### Search over strain along [001] under uniaxial stress for a wanted maximum zone-centre phonon frequency without LO shift of LaC2 (I4/mmm)

Calculations with WC in SIESTA were used to find the strain along [001] under uniaxial stress at which LaC2 (I4/mmm) has a maximum zone-centre phonon frequency without LO shift of 1637.7 cm⁻¹, within 2.0 cm⁻¹. Calculations are restricted to the settings -0.8, 0, +0.8 and +1.6 %, and no others can be run.

A value of 1651.4 cm⁻¹ was obtained from the first run, at -0.8 %. Since the first run already used an extreme setting and its value came out too high, the search could only continue in one direction. The next run was made at 0 %, which gave 1638.2 cm⁻¹. This lies within the tolerance, and the search was stopped after two runs.